We searched 13 crystals that contain arsenic for a minimum direct gap of 4.862 eV (within 0.070 eV). The minimum direct gap of each candidate was computed in turn with HSE06 in the unnamed plane-wave code. The mean atomic mass of each candidate is already available, as the following table shows.

| candidate | structure | mean atomic mass (u) |
|---|---|---|
| Al2GaSbAs2 | P3m1 | 65.88 |
| MgSiAs2 | I-42d | 50.56 |
| Ga3AsN2 | Cmc2_1 | 52.02 |
| MgBeSi2As4 | I-4 | 48.65 |
| Ga3CuAs2Se2 | P-4m2 | 72.56 |
| Ga3SbAs2 | I-4m2 | 80.13 |
| MgAs2O6 | C2/m | 30.02 |
| Be2GeSnAs4 | I-4 | 63.63 |
| MgAl4As4Se | R3m | 51.09 |
| MgSnAsP | R3m | 62.23 |
| Al3AgAs2Se2 | P-4m2 | 62.08 |
| ZnGaAsS | R3m | 60.52 |
| MgGeAs2 | I-42d | 61.69 |

In earlier results for crystals that contain arsenic, candidates with a higher mean atomic mass mostly had a smaller minimum direct gap, so we let the mean atomic mass steer the search.

Calculating Al3AgAs2Se2 first, we find a minimum direct gap of 2.059 eV. Since the value is too low, the next candidate should have a lower mean atomic mass. We chose MgAs2O6, with 30.02 u, and found 4.855 eV. This is close enough to 4.862 eV to satisfy the tolerance, and we take this crystal as the result.